**Finding the strain along [1-100] under uniaxial stress that gives InAs (wurtzite) a chosen mean nearest-neighbour distance**

Using GFN1-xTB in tblite 0.8.0, we vary the strain along [1-100] under uniaxial stress for InAs (wurtzite) until its mean nearest-neighbour distance comes to 2.627 Å, within 0.001 Å. Keep in mind that runs can be done only at -2, -1, 0, +1 and +2 %.

Our first run is at -2 %. It yields 2.621 Å.

Our value is too low. It is known that stretching a crystal usually moves its atoms apart. Following that, we try -1 % and obtain 2.627 Å.

That is close enough to the target of 2.627 Å, and the search stops.